## Selection of a crystal with a target mean nearest-neighbour distance from crystals of space group R-3m

Calculations with PBEsol in ABINIT are used to identify which of 12 crystals of space group R-3m has a mean nearest-neighbour distance of 1.9752 Å, within 0.0400 Å. The candidates are treated one at a time.

The known mean atomic masses of the candidates are listed in the table below.

| candidate | mean atomic mass (u) |
|---|---|
| LiInO2 | 38.44 |
| MgZnO2 | 30.42 |
| Zn2GaIn3O8 | 48.07 |
| LiCoO2 | 24.47 |
| ScZrH4 | 23.37 |
| KBiS2 | 78.05 |
| GeBi2Te2Se2 | 129.10 |
| LiCoTe2 | 80.27 |
| Al3GaH12 | 10.17 |
| Y4Hf3TiO14 | 52.86 |
| Hf3Ge3N8 | 61.82 |
| ScGaIn2N4 | 50.04 |

Within crystals of space group R-3m, earlier results show a larger mean nearest-neighbour distance mostly accompanying a higher mean atomic mass, which guides the selection.

A first calculation for LiCoTe2 yields 2.6570 Å. Since the value is too high, a candidate with a lower mean atomic mass follows, namely LiCoO2 with 24.47 u. The calculation gives 1.9492 Å. The result matches the target of 1.9752 Å, so this is the crystal that was looked for.